### The biaxial strain in the (110) plane at which Si3Ge (P-4m2) reaches a chosen band gap

The question was at which biaxial strain in the (110) plane the band gap of Si3Ge (P-4m2) comes to 1.76 eV, within 0.02 eV. I answered it by calculations with PBE0 in PySCF. The crystal structures had been relaxed beforehand with r2SCAN. Runs are possible only at the following settings: 0, +1.2, +2.4 and +3.6 %.

The calculation at +3.6 %, the first of the series, gave 1.32 eV. +1.2 % was tried next, because the first run, made at the end of the range of settings, gave a value that was too low and left candidates on one side only. It gave 1.64 eV.

A linear estimate based on the last two runs gives about +0.3 %, so I took the nearest available setting, 0 %. It gave 1.75 eV. With this result the target is met within the tolerance, after three runs.